Using VASP with PBEsol, I searched for the share of Ga replaced by Sc at which the density of Ga2InN3 (Cm) comes to 5.11 g/cm³, within 0.04 g/cm³. Calculations were possible at 0, 25, 50, 75 and 100 %, and at no other settings.

Starting point 0 %, result 6.47 g/cm³. The value from the first run is too high, and that run used the end setting of the range. So the only settings worth trying are on the opposite side. With 50 % the result is 5.50 g/cm³. The last two runs, joined by a straight line, hit the target at roughly 70 %. 75 % is the nearest setting I can use, and it gives 5.09 g/cm³. This one is inside the tolerance, and the search ends with three runs.

Below is the full list of runs, in the order I made them.

| share replaced (%) | density (g/cm³) |
|---|---|
| 0 | 6.47 |
| 50 | 5.50 |
| 75 | 5.09 |